Calculations with PBEsol in GPAW are used to answer one question: at which shear strain between [001] and [100] does GePbSeS (Pmn2_1) reach a mean nearest-neighbour distance of 2.6794 Å, within 0.0009 Å? The available settings are limited to 0, +1.5, +3 and +4.5 %. Other settings cannot be computed.

A first calculation at 0 % gives 2.6874 Å. The first setting tried was the outermost one available. The value it produced was too high. Only one direction is left open. The next run uses +1.5 % and returns 2.6798 Å. This is within the tolerance of the target, so the search ends after two runs.